**Selection of crystals that contain silicon by density**

Among 9 crystals that contain silicon, one with a density of 7.627 g/cm³, within 0.200 g/cm³, was sought. Candidates were calculated one after another with PBEsol, using VASP.

Below, the already known mean atomic mass is listed for every candidate.

```
candidate              mean atomic mass (u)
TiNbSi2 (Cmmm)                        49.24
Pt4SiGe (Cmmm)                       146.84
Hf2Nb2Si3Ge (Pm)                      87.46
ZnPtSi (half-Heusler)                 96.18
ZrHfNi4Si4 (Cmmm)                     61.68
PdIrSi2 (Pmm2)                        88.70
Ta4V6SiPb (P-3m1)                    105.39
ZrHf2SiO8 (P-42m)                     50.36
TaNbSi2 (P4/mmm)                      82.51
```

The choice of candidates followed earlier results for crystals that contain silicon, in which a higher mean atomic mass mostly came with a higher density.

The first candidate was Pt4SiGe, whose density came out as 15.375 g/cm³. Too high. The search moved to a lower mean atomic mass and chose ZrHfNi4Si4, at 61.68 u, which gave 7.688 g/cm³. As this crystal met the target of 7.627 g/cm³, it was taken as the result of the search.